This study identifies, by calculation, the biaxial strain in the (10-10) plane required for the strain normal to the plane of PdAs2O6 (P-31m) to equal 0.38 % within 0.09 %. All runs use PBEsol as implemented in Quantum ESPRESSO. No settings other than -1, -0.5, +0.5 and +1 % were included in the calculations.

A first run is performed at -1 % and gives 0.88 %. The result to date is too high. It is established that a crystal that is stretched in a plane usually gets thinner across it, so the search continues with -0.5 %, for which a value of 0.43 % is obtained. The result agrees with 0.38 % to within the tolerance, so the search ends here, after two runs in total.